Among 9 crystals that contain platinum, a crystal with a longitudinal speed of sound of 4.12 km/s, within 0.04 km/s, was sought by calculating the longitudinal speed of sound of one candidate after another with SevenNet-0 in SevenNet 0.13.0.

The candidates and their volume per atom, as known from earlier calculations, are set out below.

```
candidate,structure,volume per atom (Å³)
NiPtSi,I-4m2,14.24
AlGaPt10P2,Pmmm,15.41
NiPt2W,P4/mmm,14.53
CoNi2Pt,P2/m,12.26
Al6Co2Pt2RhRu,I4mm,13.28
Fe2NiPt,P3m1,12.32
YFeNiPt3,P-6m2,17.02
PtIrSi2,Pmn2_1,15.00
Ti4Ni3PtGe4,P-43m,15.93
```

In earlier results for crystals that contain platinum, the longitudinal speed of sound mostly falls as the volume per atom rises, and this relation guided which candidate came next. The initial candidate, NiPt2W, has a calculated longitudinal speed of sound of 4.47 km/s. This is too high, so a crystal with a larger volume per atom is taken next: AlGaPt10P2, with a volume per atom of 15.41 Å³. It gives 4.03 km/s. The straight line connecting the two most recent results reaches the target at a volume per atom of about 15.23 Å³, so PtIrSi2, with 15.00 Å³, is calculated next. It gives 4.13 km/s. Its result meets the target of 4.12 km/s within the tolerance, which identifies it as the crystal sought.